Goal: find the pressure at which the volume per atom of B2PN (P-6m2) reaches 11.19 Å³, within 0.07 Å³. We run PBE+D3(BJ) calculations in VASP. We can run the calculations only at 0, 1.5, 3, 4.5 and 6 GPa.

We begin with 0 GPa, which yields 12.12 Å³. So far the value is too high, and pressure lowers the volume per atom. This points to 1.5 GPa as the next setting. It gives 11.59 Å³. A straight line through the last two runs reaches the target at about 2.6 GPa. The nearest available setting is 3 GPa, and it gives 11.23 Å³. That is within the tolerance. The search takes three runs in total.

Below, every run from this note appears in the order of execution.

```
pressure (GPa)  volume per atom (Å³)
0                              12.12
1.5                            11.59
3                              11.23
```